This search looks for the biaxial strain in the (0001) plane that brings the volume per atom of V2Te3 (R-3) to 25.316 Å³ (tolerance 0.050 Å³). Calculations use PBE in Quantum ESPRESSO 7.5. The available settings are limited to -2, -1, 0, +1 and +2 %, and the answer must be sought among these.

The first run, at 0 %, gives 25.068 Å³.

+1 % is the next setting to try, since the current value is too low and stretching a crystal usually gives it more volume. It comes out at 25.320 Å³.

This falls within the tolerance of the target, and the search ends after two runs.

For the record, interpolation between runs puts exactly 25.316 Å³ at about +0.98 %.